For AlInCdO4 (R3m), the pressure is to be found at which the lattice parameter c equals 26.97 Å within 0.02 Å. Runs are made with PET-MAD-S 1.6 in UPET. Runs are limited to the following settings: 0, 5, 10 and 15 GPa.

Starting at 15 GPa, the calculation yields 26.57 Å. Because pressure usually shortens the lattice parameters, a value that is too low indicates on which side the search should continue. Accordingly, 10 GPa is tried next, and 26.68 Å is obtained. On a straight line through the last two results the target lies near −3.2 GPa. This is approximated by 0 GPa, which gives 26.97 Å. The result agrees with the target, 26.97 Å, to within the tolerance. The search is therefore stopped.